Finding a crystal with a chosen transverse speed of sound among crystals of two elements

Which of 14 crystals of two elements has a transverse speed of sound of 3.84 km/s, within 0.08 km/s? The transverse speed of sound is calculated with PBEsol in VASP, one candidate at a time.

Before the search, we gather the volume per atom of each candidate from earlier calculations into a table.

```json
[
  {"candidate": "Ca2Bi", "structure": "I4/mmm", "volume per atom (Å³)": 32.108},
  {"candidate": "Zr3Pd5", "structure": "P4/mmm", "volume per atom (Å³)": 17.131},
  {"candidate": "Zr2Fe", "structure": "I4/mcm", "volume per atom (Å³)": 17.960},
  {"candidate": "Al3Pd2", "structure": "P-3m1", "volume per atom (Å³)": 15.780},
  {"candidate": "CoCu", "structure": "NiAs type", "volume per atom (Å³)": 10.870},
  {"candidate": "NbMo3", "structure": "Fm-3m", "volume per atom (Å³)": 15.796},
  {"candidate": "AgPb3", "structure": "Cu3Au type", "volume per atom (Å³)": 26.543},
  {"candidate": "BaS3", "structure": "P-42_1m", "volume per atom (Å³)": 24.014},
  {"candidate": "TiS2", "structure": "I-42d", "volume per atom (Å³)": 24.080},
  {"candidate": "TaMo", "structure": "CsCl type", "volume per atom (Å³)": 16.322},
  {"candidate": "SnP", "structure": "I4mm", "volume per atom (Å³)": 21.634},
  {"candidate": "SiGe", "structure": "P6_3mc", "volume per atom (Å³)": 21.213},
  {"candidate": "CoBi", "structure": "NiAs type", "volume per atom (Å³)": 18.041},
  {"candidate": "RuO2", "structure": "Pa-3", "volume per atom (Å³)": 9.322}
]
```

Among crystals of two elements, a larger volume per atom mostly goes with a lower transverse speed of sound, according to earlier results. This helps us choose the next candidate.

1. Starting with Ca2Bi, we find a transverse speed of sound of 2.19 km/s.
2. We are below the target, so we move to SiGe, with a smaller volume per atom of 21.213 Å³. Its result is 3.81 km/s.

We have found the crystal we were looking for, which ends the search.